## Mean nearest-neighbour distance of FeSbSe3 (R3c) as a function of strain along [11-20] under uniaxial stress

The target is a mean nearest-neighbour distance of 2.5125 Å for FeSbSe3 (R3c), within 0.0006 Å. I varied the strain along [11-20] under uniaxial stress and calculated each setting with SevenNet-0 in SevenNet 0.13.0. Any run would have to use one of -1.6, -0.8, 0, +0.8 and +1.6 %.

At 0 %, the first result is 2.5106 Å. Right now the value is too low. Since stretching a crystal usually moves its atoms apart, I moved to +0.8 %. The value there is 2.5127 Å.

That is close enough to the target of 2.5125 Å, and I stopped there. For exactly 2.5125 Å, interpolation between the runs gives about +0.724 %.